Which of these 13 films with (110) faces reaches an ionisation energy of 6.0 eV, within 0.1 eV? Candidates are calculated singly with r2SCAN in VASP. Before these calculations, the crystal structures were relaxed with PBE. Start from band gap, known for each candidate from earlier calculations.

```json
[
  {"candidate": "MgHfN2(110)", "crystal structure": "I-42d", "film": "8.6 Å", "band gap (eV)": 1.637},
  {"candidate": "KI(110)", "crystal structure": "CsCl type", "film": "6.1 Å", "band gap (eV)": 3.853},
  {"candidate": "GaP(110)", "crystal structure": "zinc blende", "film": "9.7 Å", "band gap (eV)": 1.293},
  {"candidate": "SnO2(110)", "crystal structure": "I-42d", "film": "6.2 Å", "band gap (eV)": 2.087},
  {"candidate": "CuInS2(110)", "crystal structure": "I-42d", "film": "5.9 Å", "band gap (eV)": 1.153},
  {"candidate": "In2SbP(110)", "crystal structure": "–", "film": "9 Å, P at the surface", "band gap (eV)": 0.664},
  {"candidate": "MgCdO2(110)", "crystal structure": "P4/mmm", "film": "11.5 Å", "band gap (eV)": 0.893},
  {"candidate": "KBH4(110)", "crystal structure": "F-43m", "film": "4.7 Å", "band gap (eV)": 6.259},
  {"candidate": "InAs(110)", "crystal structure": "zinc blende", "film": "10.9 Å", "band gap (eV)": 0.873},
  {"candidate": "Si4SO7(110)", "crystal structure": "–", "film": "12 Å, S at the surface", "band gap (eV)": 3.556},
  {"candidate": "AlP(110)", "crystal structure": "zinc blende", "film": "9.7 Å", "band gap (eV)": 1.364},
  {"candidate": "GaN(110)", "crystal structure": "zinc blende", "film": "11.3 Å", "band gap (eV)": 1.769},
  {"candidate": "PbSe(110)", "crystal structure": "rock salt", "film": "11.0 Å", "band gap (eV)": 0.340}
]
```

Use the trend found earlier for films with (110) faces: a larger band gap mostly means a higher ionisation energy. The search begins with MgHfN2(110), giving 4.1 eV. Since the value is too low, Si4SO7(110) follows, its band gap being larger at 3.556 eV. It yields 7.4 eV. Linear estimate from the last two results: a band gap of about 2.742 eV. The closest remaining candidate is SnO2(110), at 2.087 eV. It gives 8.1 eV. With SnO2(110), the result departs from the target despite the rule of thumb. Band gap is therefore not everything, and we proceed. Since the value is too high, GaN(110) follows, its band gap being smaller at 1.769 eV. It yields 6.0 eV. Its value matches 6.0 eV within the tolerance, so this is the crystal looked for.